The formation energy across crystals of three elements and the search for a target value

We search 12 crystals of three elements for a formation energy of -1.688 eV/atom. The tolerance is 0.090 eV/atom. Candidates are calculated one at a time with LDA in the unnamed code. The following table lists the mean nearest-neighbour distance of the candidates. All values come from earlier calculations.

```
candidate          mean nearest-neighbour distance (Å)
Co3MoSi8 (Cmmm)                                   2.29
Co7Si2Ge2 (P3m1)                                  2.26
MnZn6O8 (Fm-3m)                                   2.00
MnFe3Ge8 (C222)                                   2.46
Ti2VCu3 (P3m1)                                    2.55
Sc3TiN4 (Pm-3m)                                   2.18
MnFe5Co4 (P4/mmm)                                 2.38
Fe3CoNi8 (P2/m)                                   2.42
Fe5Co4Pt (P4/mmm)                                 2.41
SiPb2C (R3m)                                      2.20
Ga2IN (P-6m2)                                     2.37
ScAgO2 (P3m1)                                     1.98
```

Earlier results for crystals of three elements show a trend. Those with a larger mean nearest-neighbour distance mostly have a higher formation energy. We use this to guide the choice.

We start with Fe3CoNi8. The result is -0.061 eV/atom. Too high. The next choice is SiPb2C, whose mean nearest-neighbour distance is smaller, at 2.20 Å. Its result is 0.843 eV/atom. This goes against the rule of thumb: SiPb2C lies further from the target. The mean nearest-neighbour distance alone does not decide the outcome. We go on. We are above the target. We pick a crystal with a smaller mean nearest-neighbour distance. That is ScAgO2, with 1.98 Å, and it gives -2.108 eV/atom. Drawing a straight line through the last two results gives about 2.01 Å for the mean nearest-neighbour distance. Of those left, MnZn6O8 (2.00 Å) is nearest: -1.643 eV/atom. That crystal meets the target of -1.688 eV/atom. The search ends after four runs.